# Finding the strain along [001] under uniaxial stress that gives Mg2SiGeO6 (Cc) a chosen transverse strain

This part searches for a value of the strain along [001] under uniaxial stress that brings the transverse strain of Mg2SiGeO6 (Cc) to -0.420 %. Results within 0.050 % count as a match. The method is PBEsol, and the program is VASP 6.6.1. Results can be computed for -2.4, -1.2, +1.2 and +2.4 %, but not for any other setting.

The first calculation is at -2.4 %. The result is 0.584 %. So far the result is too high. Since a crystal that is stretched in one direction usually shrinks across it, the next setting should be -1.2 %. The run with -1.2 % gives 0.277 %. I drew a straight line through the last two results. It meets the target at about +1.5 %. The nearest setting is +1.2 %, which gives -0.226 %. A linear estimate from the last two runs puts the target near +2.1 %. The closest setting I can use is +2.4 %. The result there is -0.401 %. This result is within the tolerance of the target. The search ends here.